Which of 10 crystals that contain aluminium has a formation energy of −3.599 eV/atom, to within 0.100 eV/atom? The formation energy is calculated with r2SCAN in VASP 6.6.1, one candidate at a time. The table lists the volume per atom for each candidate, taken from earlier calculations.

| candidate | volume per atom (Å³) |
|---|---|
| LaYAl2O6 (P-3m1) | 12.6 |
| Al3GaCd2S8 (C2) | 22.7 |
| Sc2AlInN4 (P3m1) | 13.7 |
| AlPt2 (P6_3/mmc) | 14.8 |
| TaAl2N3O (Immm) | 12.0 |
| AlSb (Cmcm) | 24.9 |
| AlInB2Sb4 (P-4m2) | 24.8 |
| Al4GaSb4As (Cm) | 28.0 |
| Al3InSb3N (R3m) | 24.5 |
| YScAl2O6 (Imm2) | 9.8 |

For crystals that contain aluminium, earlier results link a larger volume per atom with a higher formation energy in most cases. That trend steers the choice of candidate.

For AlInB2Sb4, the first candidate, the formation energy is 0.272 eV/atom. Above the target, so the search moves to a smaller volume per atom. YScAl2O6, with 9.8 Å³, gives −3.600 eV/atom. This crystal is the one sought. The search is complete after two runs.